Among 13 crystals that contain copper, I want the one whose longitudinal speed of sound comes to 5.484 km/s within 0.100 km/s. The longitudinal speed of sound is calculated with LDA in GPAW 26.7.0, candidate by candidate. From earlier calculations I already have the mean nearest-neighbour distance of each candidate:

| candidate | mean nearest-neighbour distance (Å) |
|---|---|
| CuAu3 (Cu3Au type) | 2.8008 |
| SrCu2Se2 (I4/mmm) | 2.6004 |
| LaCu2 (P6/mmm) | 2.6494 |
| ZrZnCu2 (Heusler) | 2.6211 |
| TiAlCu (I4mm) | 2.5574 |
| CuIr (P4/mmm) | 2.6040 |
| AlCuPt (Imm2) | 2.5861 |
| Al2CuIr (P4/mmm) | 2.5601 |
| AlNiCu (Imm2) | 2.4558 |
| CuScO2 (R-3m) | 1.8721 |
| HfAlCu2 (Heusler) | 2.6321 |
| GaCuO2 (R-3m) | 1.8657 |
| HfZnCu2 (Heusler) | 2.6057 |

Earlier results for crystals that contain copper show that those with a larger mean nearest-neighbour distance mostly have a lower longitudinal speed of sound. I use this to choose the next candidate.

Run 1 is AlCuPt, giving 4.897 km/s.

Below target, so I go to AlNiCu, with a smaller mean nearest-neighbour distance of 2.4558 Å, and get 5.939 km/s.

Linear estimate: a mean nearest-neighbour distance of about 2.5127 Å. Among the remaining crystals TiAlCu comes closest at 2.5574 Å. It gives 6.514 km/s.

The result for TiAlCu moved away from the target, against the rule of thumb, so mean nearest-neighbour distance is not all that counts. I carry on. Since the value is too high, I pick Al2CuIr, whose mean nearest-neighbour distance is larger at 2.5601 Å. Result: 5.522 km/s.

This is the crystal I was looking for, and the search ends after four runs.